Selecting among crystals that contain ruthenium by density of states near the Fermi level

Among 12 crystals that contain ruthenium, the search looks for one with a density of states near the Fermi level of 1.01 states/eV per atom, within 0.04 states/eV per atom. Each candidate is calculated separately with PW91 in SIESTA.

Earlier calculations provide the volume per atom for the candidates as follows.

| candidate | structure | volume per atom (Å³) |
|---|---|---|
| IrRu | R-3m | 14.2 |
| AgIrRu2 | C2/m | 14.9 |
| RuSi | CsCl type | 12.8 |
| RuSi | R-3m | 13.5 |
| PtRu2 | CdI2 type | 14.5 |
| TaRu | R-3m | 16.4 |
| ZrRuN2 | P-6m2 | 11.3 |
| RuWO4 | Cmmm | 11.1 |
| AlRu2Mo | Heusler | 14.4 |
| Sr2NbRuO6 | P4/mmm | 13.0 |
| Al2CoRu | I4/mmm | 12.7 |
| HfRuN | P3m1 | 13.6 |

The choice of candidate follows a trend from earlier results for crystals that contain ruthenium: where the volume per atom is larger, the density of states near the Fermi level is mostly higher as well. Calculation of IrRu comes first and gives 0.94 states/eV per atom. Since the value is below the target, a crystal with a larger volume per atom is chosen next. This is PtRu2, at 14.5 Å³, and it gives 1.10 states/eV per atom. Since the value is above the target, a crystal with a smaller volume per atom is chosen next. This is AlRu2Mo, at 14.4 Å³, and it gives 1.00 states/eV per atom. The result is close enough to the target, and the search stops at this crystal.